Finding the strain along [010] under uniaxial stress that gives SnPb3S4 (Pmm2) the wanted uniaxial stress

For SnPb3S4 (Pmm2), we search for the strain along [010] under uniaxial stress that gives a uniaxial stress of -1.280 GPa within 0.100 GPa, calculating each setting with rev-vdW-DF2 in VASP 6.6.1. Keep in mind that calculations are available only at -2.4, -1.2, +1.2 and +2.4 %, so the answer has to be one of these settings.

Starting at +2.4 %, we find 1.287 GPa. So far the result is too high. Recall that more stretching needs more tensile stress. Following that, we try -1.2 % next and obtain -0.755 GPa. A straight line through the last two runs reaches the target at about -2.1 %. The nearest available setting is -2.4 %, which gives -1.335 GPa. This is within the tolerance, so the search stops here.